### Finding the biaxial strain in the (0001) plane that gives NaNbS2 (P6_3/mmc) the mean nearest-neighbour distance we want

The question here is at which biaxial strain in the (0001) plane the mean nearest-neighbour distance of NaNbS2 (P6_3/mmc) reaches 2.582 Å, within 0.001 Å. We'll answer it with PBE calculations in Quantum ESPRESSO. We can only run it at -2.25, -1.5, -0.75 and 0 %, so those are the settings to pick from.

We start at 0 % and get 2.588 Å.

The value so far is too high, and we know that stretching a crystal usually moves its atoms apart. That points us to −1.5 %, which gives 2.576 Å.

The linear estimate from the last two runs puts the target at about −0.75 %. At −0.75 %, the nearest option, we get 2.582 Å.

This result meets the target within the tolerance, and with three runs made, we're finished.